# Finding a target density among crystals of space group F-43m that contain hydrogen

Which of 9 crystals of space group F-43m that contain hydrogen has a density of 7.73 g/cm³, within 0.20 g/cm³? We calculate the density for one candidate at a time with PBE in the unnamed code. The following table gives the mean atomic mass of the candidates, known before the search.

| candidate | mean atomic mass (u) |
|---|---|
| NaOs2H6 | 45.5 |
| CuMoH6 | 20.7 |
| MoH6 | 14.6 |
| Hg2H | 134.1 |
| ZrH5 | 16.0 |
| ZnH2 | 22.5 |
| HfH8 | 20.7 |
| Rh8H | 91.6 |
| PtBH4 | 35.0 |

The search draws on earlier results for crystals of space group F-43m that contain hydrogen, which show that a higher mean atomic mass mostly comes with a higher density.

1. For the first candidate, Rh8H, the calculation yields a density of 11.78 g/cm³.
2. Too high, so we turn to ZnH2, whose mean atomic mass of 22.5 u is lower. It gives 4.72 g/cm³.
3. From a straight line through the two latest points, the target lies at a mean atomic mass of about 52.0 u. Among the rest, NaOs2H6 with 45.5 u is closest. It returns 8.12 g/cm³.
4. A linear estimate from the last two results points to a mean atomic mass near 42.9 u. The closest remaining candidate is PtBH4, at 35.0 u, and it yields 7.60 g/cm³.

That identifies the crystal in question, which ends the search after four runs.